This section determines the biaxial strain in the (0001) plane that brings the density of WMoSe3S (P3m1) to 7.625 g/cm³ within 0.010 g/cm³. The calculations use PET-MAD-S 1.6+D3(BJ) in UPET. Our calculations admit no settings other than -2.25, -1.5, -0.75 and 0 %.

We start the search at −2.25 %, which gives 7.915 g/cm³. So far the value is too high. Given that stretching a crystal usually lowers its density, the search turns to −0.75 %, where the calculation yields 7.719 g/cm³. A straight line through the last two runs reaches the target at about −0.03 %. The nearest available setting is 0 %, and it gives 7.624 g/cm³. The value falls within the tolerance, which concludes the search.

The runs discussed so far are summarised in the following table, in chronological order.

```
strain (%)  density (g/cm³)
−2.25                 7.915
−0.75                 7.719
0                     7.624
```